Selection of a crystal with a target Young's modulus from crystals that contain indium

Which of 11 crystals that contain indium has a Young's modulus of 53 GPa, within 3 GPa? The candidates are calculated one by one with PET-MAD-S 1.6 in UPET. The formation energy of each candidate is known from earlier calculations and is listed below.

```json
[
  {"candidate": "AlInP2", "structure": "R3m", "formation energy (eV/atom)": -0.5264},
  {"candidate": "Mg10InTl", "structure": "C2", "formation energy (eV/atom)": -0.0447},
  {"candidate": "In8SbAsP6", "structure": "Cm", "formation energy (eV/atom)": -0.3365},
  {"candidate": "InTlPN", "structure": "R3m", "formation energy (eV/atom)": 0.2835},
  {"candidate": "InCuSeS", "structure": "Pmm2", "formation energy (eV/atom)": -0.6012},
  {"candidate": "Ga5InP6", "structure": "Cm", "formation energy (eV/atom)": -0.4724},
  {"candidate": "InAuPdPt", "structure": "Pmm2", "formation energy (eV/atom)": -0.3652},
  {"candidate": "InSbAsP", "structure": "Pmm2", "formation energy (eV/atom)": -0.0410},
  {"candidate": "GaIn3Sb3As", "structure": "Pmm2", "formation energy (eV/atom)": -0.2435},
  {"candidate": "In4P3N", "structure": "P-43m", "formation energy (eV/atom)": -0.2133},
  {"candidate": "ScInN2", "structure": "P-1", "formation energy (eV/atom)": -1.0635}
]
```

Among crystals that contain indium, a higher formation energy has mostly gone with a lower Young's modulus in earlier results, and the search makes use of this. The first candidate is In8SbAsP6, whose Young's modulus comes out as 72 GPa. With the value too high, GaIn3Sb3As is chosen next for its higher formation energy of −0.2435 eV/atom. Its result is 61 GPa. A straight line through the last two results puts the target at a formation energy of about −0.1759 eV/atom. Of those left, In4P3N comes nearest (−0.2133 eV/atom), and it gives 79 GPa. Against the rule of thumb, In4P3N lies further from the target than the previous candidate. The formation energy alone therefore does not determine the result, and the search proceeds. Since the value is too high, a candidate with a higher formation energy follows, namely InSbAsP with −0.0410 eV/atom. The calculation gives 54 GPa. This identifies the crystal sought, after four runs.